Using Quantum ESPRESSO 7.5 with PBEsol, candidates among 10 films that contain aluminium are calculated one by one until one has an electron affinity of 4.65 eV, within 0.07 eV. The crystal structures were relaxed beforehand with PBE. Each candidate already has a calculated band gap. These are:

```
candidate          crystal structure                    film  band gap (eV)
Al5B5As8P2(11-20)                  –   9 Å, P at the surface            0.3
ScAlO3(001)                     Pnma                   9.9 Å            3.5
AlB2AsP2(11-20)                 P3m1                   7.0 Å            0.7
Al3SbAsP(010)                   Imm2                   8.2 Å            0.7
Al2BAs3(11-20)                  P3m1                   7.7 Å            0.8
RbAlO2(010)                   Pna2_1                   8.0 Å            2.8
AlN(11-20)                  wurtzite                  11.0 Å            2.9
Al2PN(11-20)                    P3m1                   7.0 Å            1.5
AlAs(11-20)                 wurtzite                  10.1 Å            1.5
Al3B3SbN5(11-20)                   –  9 Å, Sb at the surface            1.0
```

Choice of candidate uses a trend from earlier results: among films that contain aluminium, those with a larger band gap mostly have a smaller electron affinity.

Beginning with RbAlO2(010) gives 1.85 eV.

The result is below target. Next comes Al5B5As8P2(11-20), whose band gap is smaller at 0.3 eV, and it gives 4.65 eV.

That matches. Search done after two runs.